## Finding a target effective electron mass among crystals that contain niobium

I am searching 9 crystals that contain niobium for an effective electron mass of 1.148 mₑ, within 0.090 mₑ, calculating one candidate at a time with PBEsol in VASP 6.6.1. Earlier calculations give the following band gaps for the candidates:

```
candidate          band gap (eV)
Li2NbAsO6 (R3)              2.93
NaNbO3 (R3m)                2.24
YTaNbAlO8 (P2)              3.44
NbAlPb2O6 (Fm-3m)           2.50
Nb2GaInO8 (P2)              3.16
TaNbZnO6 (P4_2nm)           2.50
Lu2NbVO8 (C2)               2.61
K2TaNbO6 (Fm-3m)            1.77
LaNbS4 (C2/c)               0.31
```

For crystals that contain niobium, earlier results suggest that when the band gap is larger, the effective electron mass is mostly larger as well. That guides my next pick. Candidate 1 is K2TaNbO6. Result: 0.383 mₑ. That is too low, so next is a crystal with a larger band gap: NbAlPb2O6, at 2.50 eV. It gives 0.558 mₑ. To bring the value up I chose Li2NbAsO6, whose band gap of 2.93 eV is larger. Its result is 1.107 mₑ. That matches 1.148 mₑ within tolerance, so I have my crystal.